Target: a density of 9.36 g/cm³ for Ta2NbVN4 (P3m1), give or take 0.01 g/cm³. The setting to find is the pressure. Calculations are done with PBE in Quantum ESPRESSO 7.5. The available settings are 0, 1.5, 3, 4.5 and 6 GPa. There are no runs at any other setting.

The first run is at 3 GPa and gives 9.41 g/cm³. Current value: too high. The physics says that pressure raises the density, so the next setting is 0 GPa, and it yields 9.30 g/cm³. A straight line through the last two runs reaches the target at about 1.6 GPa. The nearest available setting is 1.5 GPa, which gives 9.36 g/cm³. This lies within the tolerance of the target, and the search is done.

All runs so far, in the sequence in which they were made, are collected below.

```
pressure (GPa)  density (g/cm³)
3                          9.41
0                          9.30
1.5                        9.36
```